### Tuning the volume per atom of NbC (rock salt) by share of Nb replaced by Ta

The question is at which share of Nb replaced by Ta the volume per atom of NbC (rock salt) reaches 10.981 Å³, within 0.004 Å³. We answer it with PET-OMAD-S calculations in UPET. Keep in mind that the calculations are available at 0, 25, 50, 75 and 100 % and at no other settings.

At 75 %, the result is 10.960 Å³. This falls short of the target, but the direction of change is not yet known. A run at 100 % gives 10.941 Å³.

Fitting a straight line to the last two runs gives about 47 %. The nearest available setting, 50 %, yields 10.981 Å³. This is acceptably close to the target of 10.981 Å³, so the search is complete.